The question is which share of Zn replaced by Mg brings the Young's modulus of ZnO (zinc blende) to 114.1 GPa, within 0.6 GPa. Calculations with PBE in GPAW answer it. The set of possible settings is limited to 0, 25, 50, 75 and 100 %.

First setting: 75 %. Result: 121.0 GPa. The value exceeds the target. One run cannot show which way to go. A second run at 25 % gives 114.0 GPa. The search is done. The setting 25 % gives 114.0 GPa, which meets the target.